## Search over strain along [0001] under uniaxial stress for a chosen minimum direct gap of HfS2 (CdI2 type)

rev-vdW-DF2 calculations in VASP are used to find the strain along [0001] under uniaxial stress at which HfS2 (CdI2 type) has a minimum direct gap of 1.779 eV, to within 0.005 eV. The available settings are -2, -1, 0, +1 and +2 %, and no runs can be made at other values.

The first run, at 0 %, gives 1.793 eV. Above target. To find the direction, a second run at -2 %: 1.747 eV. A straight line through the last two runs reaches the target at about -0.6 %. Nearest available setting: -1 %, giving 1.770 eV. No setting meets the tolerance. The target of 1.779 eV lies between the results for -1 % and 0 %, two neighbouring settings, but neither is close enough. The closer one is -1 %, at 1.770 eV. A straight line between the two results reaches 1.779 eV at about -0.6 %.